The density of states near the Fermi level of ScCuSi (P-62m) was to be brought to 0.27 states/eV per atom, within 0.01 states/eV per atom, by choosing the thickness of a film with (10-10) faces. Each run used PBEsol in the unnamed plane-wave code. Runs were possible only at 5.5, 11, 16.4 and 21.9 Å.

Run 1 was made at 16.4 Å and gave 0.30 states/eV per atom.

Too high, but one point did not fix the direction. A second run at 11 Å gave 0.32 states/eV per atom.

The result moved away from the target. A run on the other side, at 21.9 Å, gave 0.27 states/eV per atom.

This was within the tolerance, and the search for 0.27 states/eV per atom ended after three runs.